## Search over share of Bi replaced by Sb for a given density of GaInBiAs (R3m)

Task: set the share of Bi replaced by Sb so that the density of GaInBiAs (R3m) is 6.315 g/cm³, within 0.050 g/cm³. Method: PBEsol. Program: VASP. The choice of setting is limited to 0, 25, 50, 75 and 100 %.

First run at 75 %. Result: 5.812 g/cm³. Below the target. One point gives no direction. Second run at 100 %: 5.564 g/cm³. A linear estimate from the last two runs gives about 24 %. The run is made at 25 %, the nearest setting. Result: 6.283 g/cm³. The target 6.315 g/cm³ is met within the tolerance. The search ends here.